Take 9 crystals that contain zirconium. We're looking for a Young's modulus of 120 GPa, to within 6 GPa. We compute one candidate at a time, with PET-OMat-S in UPET.

First, the formation energy of each candidate. These come from earlier calculations.

```
candidate	structure	formation energy (eV/atom)
Zr2TaCo3	Cm	-0.149
CaZrCo10	P6/mmm	-0.007
Zr2VCo3Si3	Amm2	-0.708
Zr3Ag4Ge2	P-62m	-0.331
ZrHfNbCN2	P4/mmm	-1.295
Zr2Ti2Si5Ge3	C2	-0.484
ZrCo6SiGe5	P-6m2	-0.376
Zr2HfSn3N8	C2/m	-0.703
Zr2FePd3	R-3m	-0.442
```

Earlier results for crystals that contain zirconium show a pattern. Those with a higher formation energy mostly have a lower Young's modulus. We use that to pick the next candidate.

First candidate: ZrHfNbCN2. Result: 368 GPa. The value is too high, so we move to a higher formation energy. We take Zr3Ag4Ge2 (-0.331 eV/atom) and get 121 GPa. So this is the crystal we were looking for.